**Finding the pressure that gives TiTaGaO6 (P4_2nm) a target density**

The question here is which pressure brings the density of TiTaGaO6 (P4_2nm) to 6.82 g/cm³ within 0.01 g/cm³, and we address it with PBE in VASP. Runs were possible at 0, 2.5, 5 and 7.5 GPa and at no other settings, which limits the question to these points.

A first calculation at 0 GPa gives 6.59 g/cm³. The value so far was too low. Because pressure raises the density, the next run used 2.5 GPa, which gave 6.67 g/cm³. A linear estimate from the last two runs points to about 7.2 GPa, so we run at 7.5 GPa, the closest available setting, and obtain 6.82 g/cm³. The result falls within the tolerance, which ends the search after three runs.